# Finding the pressure at which CuBr (zinc blende) reaches a wanted lattice parameter a

At which pressure does the lattice parameter a of CuBr (zinc blende) reach 5.5869 Å, within 0.0030 Å? We answer this with PBEsol calculations in VASP. Runs can be performed at 0, 0.5, 1, 1.5 and 2 GPa, but not at any intermediate setting.

At 2 GPa, the first result is 5.5273 Å. Given that pressure usually shortens the lattice parameters, we step from a result that is too low to 1.5 GPa. There we find 5.5418 Å. A straight line through the last two runs reaches the target at about -0.06 GPa. The nearest available setting, 0 GPa, gives 5.5887 Å. This is within the tolerance, so the search ends here after three runs.